Which of 15 crystals that contain lead has a formation energy of -1.996 eV/atom, within 0.100 eV/atom? To find out, the formation energy is calculated for one candidate at a time with LDA in Quantum ESPRESSO. Each candidate's volume per atom is available from earlier calculations, and the table that follows sets these values side by side.

| candidate | structure | volume per atom (Å³) |
|---|---|---|
| Au2PbSe4 | I4_1/a | 23.402 |
| ZrPbS3 | Pnma | 22.330 |
| CdCu2Pb | Heusler | 16.777 |
| SiPbF6 | R-3 | 12.522 |
| TaPb2BiO6 | Fm-3m | 14.893 |
| CdPbSe2 | R3m | 31.709 |
| TaSnPb2O6 | P4/mmm | 13.190 |
| ZrTiPb2O6 | I4mm | 12.952 |
| Y6GaPbBC | P4mm | 22.703 |
| GeSnPb2C2 | P3m1 | 20.686 |
| Pb2TeSe | R-3m | 29.822 |
| HfTiPb2O6 | Fm-3m | 12.617 |
| PbO | wurtzite | 20.224 |
| Al2GePbI2 | P3m1 | 26.739 |
| ZrTiPb2O6 | Amm2 | 13.061 |

Among crystals that contain lead, a larger volume per atom has mostly gone together with a higher formation energy in earlier results, and the search uses this to decide which candidate to try.

Taking SiPbF6 first, we obtain -3.175 eV/atom.

The result falls short of the target. We therefore choose CdCu2Pb, with its larger volume per atom of 16.777 Å³, and the calculation gives 0.277 eV/atom.

From the last two points, a straight line reaches the target at a volume per atom of about 13.975 Å³. We therefore calculate TaSnPb2O6, whose volume per atom of 13.190 Å³ is closest, and obtain -2.003 eV/atom.

With that, the search is over, since this crystal matches the target within the tolerance after three runs.